The longitudinal speed of sound of crystals of space group P4/mmm compared with a target value

The task is to find, among 15 crystals of space group P4/mmm, one with a longitudinal speed of sound of 5.26 km/s, to within 0.10 km/s. Each candidate is calculated separately with SevenNet-0 in SevenNet.

Previous calculations provide the mean nearest-neighbour distance of each candidate. They are listed in the table below.

```
candidate   mean nearest-neighbour distance (Å)
MgZrAl2O6                                 1.973
Nb4WMo5                                   2.789
TaNbCo6                                   2.572
SrCaSn2O6                                 2.209
Zr3HfN4                                   2.274
SrSn2PbO6                                 2.226
TaCo6W                                    2.556
Ba2SrHf3O9                                2.256
NiPt                                      2.641
CaZrAl2O6                                 1.987
CsLaSn2O6                                 2.236
Ba2TaAlO6                                 2.153
KSrNb2O6                                  2.199
Sr2TaFeO6                                 2.128
SrZrAl2O6                                 2.000
```

Within crystals of space group P4/mmm, the longitudinal speed of sound has mostly been lower where the mean nearest-neighbour distance is larger, according to earlier results. This rule, limited to crystals of space group P4/mmm, steers the choice of candidates.

The first candidate is SrCaSn2O6, with a longitudinal speed of sound of 6.65 km/s. Since the result lies above the target, we turn to a crystal with a larger mean nearest-neighbour distance. This is TaCo6W, at 2.556 Å, and it gives 5.30 km/s. That is within the tolerance of the target, and this crystal is the one we wanted.